Which of 13 crystals that contain aluminium has a band gap of 2.311 eV, within 0.100 eV? Candidates are calculated one at a time, using HSEsol in the unnamed code. Before these calculations, each structure was relaxed with r2SCAN. The mean atomic mass of all candidates is already at hand:

```
candidate   structure  mean atomic mass (u)
BaHfAl2O6      P4/mmm                 46.58
Al4CuIr5       P4/mmm                113.26
Al2Ru            Fddd                 51.68
La2Y2Al2O9       P3m1                 43.57
AlIn2N3          C2/m                 49.77
Ti2AlCuO6          R3                 28.23
TiTaAlC         P-6m2                 66.95
AlInCu2O4       P-3m1                 41.61
SrAl2SnO6       I-42m                 35.63
TiAl2NiCu4       Pmmm                 51.84
ScAlBN3          P3m1                 20.79
AlGa2N3          C2/m                 34.74
SrHfAl2O6      P4/mmm                 41.61
```

Earlier results cover crystals that contain aluminium. In these, the band gap is mostly smaller where the mean atomic mass is higher. The search uses this as a guide. The search starts with AlGa2N3. The result is 2.158 eV. The result falls short of the target. So the search moves to a lower mean atomic mass, picking Ti2AlCuO6 (28.23 u). The result is 2.248 eV. This crystal fits the requirement. No further candidates are needed.